The task was to identify which of 11 crystals of space group I-42d has a minimum optical phonon frequency of 115 cm⁻¹ within 3 cm⁻¹. The minimum optical phonon frequency was computed successively for individual candidates with PBEsol in the unnamed code. Values of the mean nearest-neighbour distance from earlier calculations are collected for all candidates in the following table.

```
candidate   mean nearest-neighbour distance (Å)
AlCuSe2                                   2.395
LiAlSe2                                   2.430
CaLa2Se4                                  2.984
Ti2GaPt2Sb                                2.574
In2AsP                                    2.571
CuPN2                                     1.757
CdGeAs2                                   2.491
AlCuS2                                    2.269
SiS2                                      2.141
TlCuTe2                                   2.633
CuSnP2                                    2.315
```

Among crystals of space group I-42d, a larger mean nearest-neighbour distance has mostly been found together with a lower minimum optical phonon frequency in earlier results, and the selection of candidates was guided accordingly.

The calculation for AlCuSe2, taken first, gives 61 cm⁻¹.

The value lies below the target. The next candidate, CuPN2, has a smaller mean nearest-neighbour distance of 1.757 Å and gives 120 cm⁻¹.

The value lies above the target. The next candidate, SiS2, has a larger mean nearest-neighbour distance of 2.141 Å and gives 114 cm⁻¹.

This crystal thus satisfies the target of 115 cm⁻¹ within the tolerance and is the one sought.